# Matching a target volume per atom within a set of crystals of space group R32

Among 13 crystals of space group R32, one with a volume per atom of 17.5 Å³, within 0.2 Å³, is to be found. Candidates are calculated one at a time with MACE-MPA-0 in MACE.

For guidance, the already known mean atomic mass of every candidate is tabulated below.

```
candidate  mean atomic mass (u)
YSc2TiO6                     32
CaTiAl2O6                    24
YGa3B4O12                    27
BaY2HfO6                     59
LaIn2BiO6                    67
ScBiO3                       60
GaInO3                       47
CsLiNb2O6                    42
CaZrGa2O6                    37
AlGa3O6                      33
CaSc2NbO6                    32
MgNbAl2O6                    27
SnPbBi2O6                    84
```

Previous results for crystals of space group R32 indicate that a higher mean atomic mass mostly comes with a larger volume per atom. Candidates were chosen with this in mind.

First candidate: MgNbAl2O6. Result: 9.6 Å³.

Too low. Next comes LaIn2BiO6, whose mean atomic mass is higher (67 u). Result: 14.4 Å³.

The value lies below the target. A higher mean atomic mass is therefore sought, and SnPbBi2O6, at 84 u, gives 17.5 Å³.

With this, a crystal matching the target of 17.5 Å³ is identified. The search ends here.